**Screening crystals of two elements for a required minimum direct gap**

Among 14 crystals of two elements, we want the one whose minimum direct gap lies within 0.100 eV of 8.801 eV. We calculate the minimum direct gap for one candidate at a time with HSE06+D3(BJ), using VASP. Earlier calculations give the following values of volume per atom for the candidates:

```
candidate           volume per atom (Å³)
CdSe (P6_3/mmc)                   26.405
WO2 (R3m)                         11.003
SiO2 (CdI2 type)                   9.106
CrO2 (R3m)                         9.256
CdSe (wurtzite)                   27.759
ZnS (P6_222)                      17.266
Se2C (rutile)                     29.256
HgS (P3_221)                      22.947
CdSe (zinc blende)                27.730
SnS2 (P6_3mc)                     21.713
H4C5 (P2_1/c)                      9.201
TiO2 (R3m)                        10.808
CdSe (NiAs type)                  22.200
InS (R3m)                         25.226
```

In earlier results for crystals of two elements, candidates with a larger volume per atom mostly showed a smaller minimum direct gap. That trend guides the selection here. First up is TiO2, with a calculated minimum direct gap of 2.731 eV. That is below the target, so the next candidate should have a smaller volume per atom: SiO2, whose volume per atom is 9.106 Å³. It gives 8.852 eV. That meets the requirement, and this crystal is the one the search was after. The search took two runs.